At what biaxial strain in the (11-20) plane does the in-plane stress of CrInO3 (R3c) reach −5.9 GPa, to within 0.5 GPa? This question is addressed here by calculations with PBE in GPAW. The set of settings at which calculations were possible is limited to -2, -1, +1 and +2 %.

The first calculation, at +1 %, gives 2.6 GPa.

Given that the present result is too high, and given that more stretching needs more tensile stress, the appropriate next setting is −2 %. It gives −5.7 GPa. Since this agrees with the target of −5.9 GPa to within the tolerance, the search concludes after two runs.